At what thickness of a film with (001) faces does Cd2P3I (C2/c) reach a surface energy of 0.426 J/m², within 0.020 J/m²? I addressed this with a series of PBEsol calculations in VASP 6.6.1. Calculations can be carried out only at the following settings: 3.7, 7.4, 11.1 and 14.7 Å.

I began at 7.4 Å and obtained 0.685 J/m². With the result above the target and no direction yet known, I tried 11.1 Å next, which gave 0.728 J/m².

The change was in the wrong direction. Switching to 3.7 Å, on the other side, gave 0.422 J/m². With this value inside the tolerance, I stopped the search after three runs in total.